## Searching crystals that contain tin for a chosen Debye temperature

Among 10 crystals that contain tin, we search for one whose Debye temperature equals 216 K to within 10 K. Each candidate is calculated in turn with PBEsol in the unnamed code.

Earlier calculations provide the mean nearest-neighbour distance for all of the candidates, summarised in the table that follows.

| candidate | mean nearest-neighbour distance (Å) |
|---|---|
| Ni3Sn2P2 (R-3m) | 2.34 |
| GeSn2Te4 (C2/m) | 2.94 |
| Si5SnN8 (Pm) | 1.75 |
| HfZn2SnO6 (R3) | 2.03 |
| Fe2RuSn (F-43m) | 2.62 |
| Hg2SnS3 (P-3m1) | 2.75 |
| Ge2SnN4 (I-42d) | 1.88 |
| CoNiSn2 (P4/mmm) | 2.70 |
| SnO2 (Pbcn) | 2.04 |
| CaCdSn2P4 (I-4) | 2.55 |

Within crystals that contain tin, earlier results link a larger mean nearest-neighbour distance to a lower Debye temperature in most cases, which offers a guide for the search.

1. For Hg2SnS3, the first candidate, the calculated Debye temperature is 200 K.
2. That falls short of the target, which points to a smaller mean nearest-neighbour distance. The next candidate is Fe2RuSn (2.62 Å), and it yields 367 K.
3. A straight line through the last two results puts the target at a mean nearest-neighbour distance of about 2.74 Å. Among the remaining candidates, CoNiSn2 comes nearest, at 2.70 Å, and it gives 206 K.

This meets the target: CoNiSn2 has a value of 206 K, and the search is complete after three runs.